The aim is to find the share of Nb replaced by V at which the lattice parameter a of TaNbC (P3m1) reaches 3.0847 Å, within 0.0010 Å. Calculations with PET-OMAD-S in UPET answer this. Only the settings 0, 11.11, 16.67 and 25 % were available for the runs.

The starting point is 25 %. It gives 3.0750 Å. Since the first setting lies at one end of the range, a result that is too low leaves only one side open. The search moves to 11.11 %. This run gives 3.0910 Å. The last two runs suggest, on a straight line, a setting of about 16.6 %. The closest available choice is 16.67 %, which gives 3.0845 Å. This is close enough to the target value of 3.0847 Å. The search therefore ends.